The aim is to find the biaxial strain in the (100) plane that brings the volume per atom of Pb6Te3Se2S (C2) to 33.33 Å³, with a tolerance of 0.05 Å³. Runs were done with PBE in VASP. Runs can only be performed at the following settings: 0, +0.8, +1.6 and +2.4 %.

The initial run was done at 0 % and yields 32.44 Å³.

The value so far is too low. Since stretching a crystal usually gives it more volume, the next run uses +0.8 %, which gives 32.75 Å³.

The linear estimate based on the last two points is about +2.30 %. Since +2.4 % is the nearest setting that can be used, it was run next and yields 33.35 Å³.

This falls within the tolerance, so the search is complete after three runs.